# Finding a target defect formation energy among oxygen vacancies

We look for a defect formation energy of 7.43 eV, within 0.20 eV, among 10 oxygen vacancies. Each candidate is calculated in turn with r2SCAN in VASP. The maximum shift of a host atom of each candidate is known from earlier calculations:

```json
[
  {"candidate": "Li3ClO", "crystal structure": "Pm-3m", "defect": "O vacancy, cell of 39 atoms", "max. shift of a host atom (Å)": 0.070},
  {"candidate": "TiSiO4", "crystal structure": "C2/m", "defect": "O vacancy (next to 3 Si), cell of 35 atoms", "max. shift of a host atom (Å)": 1.123},
  {"candidate": "ZnN2O6", "crystal structure": "Pa-3", "defect": "O vacancy, cell of 35 atoms", "max. shift of a host atom (Å)": 0.241},
  {"candidate": "MgZnCdO3", "crystal structure": "Cm", "defect": "O vacancy (next to 2 Cd, 1 Mg and 1 Zn), cell of 35 atoms", "max. shift of a host atom (Å)": 0.356},
  {"candidate": "SiGeSn2O8", "crystal structure": "C2", "defect": "O vacancy (site 3 of 4), cell of 23 atoms", "max. shift of a host atom (Å)": 0.444},
  {"candidate": "Mg3Zn5O8", "crystal structure": "Pm", "defect": "O vacancy (site 3 of 8), cell of 31 atoms", "max. shift of a host atom (Å)": 0.296},
  {"candidate": "ScAsO4", "crystal structure": "I4_1/amd", "defect": "O vacancy, cell of 35 atoms", "max. shift of a host atom (Å)": 0.328},
  {"candidate": "NbPbO3", "crystal structure": "cubic perovskite", "defect": "O vacancy, cell of 39 atoms", "max. shift of a host atom (Å)": 0.331},
  {"candidate": "LaTaO4", "crystal structure": "P2_1/c", "defect": "O vacancy (site 1 of 4), cell of 23 atoms", "max. shift of a host atom (Å)": 0.145},
  {"candidate": "YScTa2O8", "crystal structure": "P2", "defect": "O vacancy (next to 1 Sc, 1 Ta and 1 Y), cell of 23 atoms", "max. shift of a host atom (Å)": 0.132}
]
```

For oxygen vacancies, earlier results suggest that maximum shift of a host atom and defect formation energy move in opposite directions: a larger maximum shift of a host atom usually means a lower defect formation energy. This is how the candidates are chosen. The first candidate is the O vacancy in LaTaO4, with a defect formation energy of 6.53 eV. The value falls short, so the next choice is the O vacancy in Li3ClO, with a smaller maximum shift of a host atom of 0.070 Å. It comes out at 7.46 eV. Since this lies within the tolerance, the search ends with this crystal.